A target mean nearest-neighbour distance among crystals of space group P-6m2 that contain tellurium

We search 10 crystals of space group P-6m2 that contain tellurium for a mean nearest-neighbour distance of 2.7439 Å within 0.0080 Å, calculating each candidate separately with LDA in SIESTA 5.4.2.

Each candidate comes with a known mean atomic mass, listed below.

| candidate | mean atomic mass (u) |
|---|---|
| GaInTeSe | 98 |
| MgGeTeSe | 76 |
| ZrReTe2S2 | 99 |
| MoTeSe | 101 |
| In2TeSe | 109 |
| Ga2TeSe | 87 |
| Al2TeSe | 65 |
| Mo2Te2SeS | 93 |
| MgSnTe2 | 100 |
| TaMoTe4 | 131 |

For crystals of space group P-6m2 that contain tellurium, earlier results link a higher mean atomic mass to a larger mean nearest-neighbour distance in most cases, and the choice of the next candidate follows this trend.

The first candidate is MoTeSe, with a mean nearest-neighbour distance of 2.6271 Å. To raise the value, the next candidate is TaMoTe4, with a higher mean atomic mass of 131 u. It gives 2.7460 Å. The result falls within the tolerance of the target, so this crystal is the one sought, found after two runs.